### Ru (hcp): setting the density through the choice of biaxial strain in the (0001) plane

I searched for the biaxial strain in the (0001) plane that gives Ru (hcp) a density of 11.64 g/cm³, accepting a deviation of 0.02 g/cm³. All runs used MACE-MPA-0 with MACE. Calculations can only be run at the following settings: 0, +1, +2 and +3 %.

At 0 %, the calculation gives 12.10 g/cm³. At this point the result is too high. It is known that stretching a crystal usually lowers its density, so the search moves to +1 %. This gives 11.94 g/cm³. Linearly, the target would be reached at about +2.9 %. The nearest setting available is +3 %, and it yields 11.63 g/cm³. That is close enough to the target of 11.64 g/cm³, and the search concludes after three runs.

Below is a summary of every run mentioned above, listed in the order in which it was made.

| strain (%) | density (g/cm³) |
|---|---|
| 0 | 12.10 |
| 1 | 11.94 |
| 3 | 11.63 |